At which biaxial strain in the (010) plane does the density of Zr2Hf2CN3 (Imm2) reach 10.8 g/cm³, within 0.1 g/cm³? We answer this with calculations using PET-OMAD-S in UPET. Only a fixed set of settings is available. These are -2, -1, 0, +1 and +2 %.

We start at +1 %. The result is 10.3 g/cm³. Our value is too low. It is known that stretching a crystal usually lowers its density. This points to 0 % as the next setting. With 0 %, the value is 10.4 g/cm³.

The last change helped, but not enough. We go on to −2 %, which gives 10.8 g/cm³. This result matches 10.8 g/cm³ within the tolerance. So the search is complete.

Every run from this section appears in the following table. The rows follow the order of the runs.

| strain (%) | density (g/cm³) |
|---|---|
| 1 | 10.3 |
| 0 | 10.4 |
| −2 | 10.8 |